Screening films that contain tungsten by density of states near the Fermi level

Among 12 films that contain tungsten, we look for one with a density of states near the Fermi level of 1.14 states/eV per atom, to within 0.04 states/eV per atom. Candidates are calculated one after another with LDA in the unnamed plane-wave code. From earlier calculations, the mean nearest-neighbour distance of every candidate is known. The values are:

```
candidate      crystal structure                     film  mean nearest-neighbour distance (Å)
TiWC2(11-20)                R-3m                    7.6 Å                               2.0645
TiW(100)                    Cmmm                    6.3 Å                               2.5913
Ta5Nb2W7(100)                  –  11 Å, Nb at the surface                               2.6764
WMoN2(11-20)                P3m1                    4.3 Å                               1.9371
HfWN2(11-20)               P-6m2                    4.4 Å                               2.0708
Ti5WC6(100)                 C2/m                   12.8 Å                               2.0833
Ti2Ta5W7(100)                  –  11 Å, Ti at the surface                               2.6736
WMo2C3(11-20)              P-6m2                    5.8 Å                               2.0701
CoRe2W(10-10)                  –    9 Å, W at the surface                               2.5773
NbWCN(010)                    Cm                    7.3 Å                               2.0920
WSiGe(010)                  Cmmm                    8.0 Å                               2.5304
TaW(100)                    Cmmm                    6.4 Å                               2.6230
```

For films that contain tungsten, earlier results indicate that the density of states near the Fermi level is mostly higher where the mean nearest-neighbour distance is larger. The choice of candidates follows this trend.

We start with TaW(100). The result is 1.57 states/eV per atom.

The last result is too high, so the next candidate has a smaller mean nearest-neighbour distance: CoRe2W(10-10), with 2.5773 Å. It gives 1.11 states/eV per atom.

This crystal meets the target 1.14 states/eV per atom within the tolerance, so it is the one sought. The search ends after two runs.